A target Fermi velocity of 2.86 ×10⁵ m/s, with a tolerance of 0.01 ×10⁵ m/s, is set for MnNi (R-3m). The required biaxial strain in the (0001) plane is located by calculations with LDA in VASP 6.6.1. Runs are possible only at the following settings: -3, -1.5, 0, +1.5 and +3 %.

The search is started at +3 %, where 2.73 ×10⁵ m/s is obtained. +1.5 % was chosen next and gave 2.81 ×10⁵ m/s. It was selected because the first run, made at an extreme setting, gave a value that was too low, which leaves only the settings on one side. A linear estimate from the last two runs places the target at about +0.6 %. The run is made at 0 %, the nearest available setting, and gives 2.88 ×10⁵ m/s. Between the adjacent settings 0 % and +1.5 % the result passes 2.86 ×10⁵ m/s, but neither run is within the tolerance. The search therefore ends with no setting found. 2.88 ×10⁵ m/s, for 0 %, is the closest value, and a straight line between the two results reaches 2.86 ×10⁵ m/s at about +0.4 %.